Goal: find the biaxial strain in its plane at which the band gap of As4Se3S3 (single layer) reaches 0.801 eV, within 0.009 eV. Calculations with PBE+D3 in SIESTA 5.4.2 are used to answer this. Before these calculations, all crystal structures had been relaxed with PBE. Runs can be done at -1, 0, +1 and +2 % only.

Run 1, at 0 %, comes out at 0.872 eV.

Above target so far. To find out which way to go, the next run is at +1 % and gives 0.807 eV.

That is within tolerance, so the search stops here.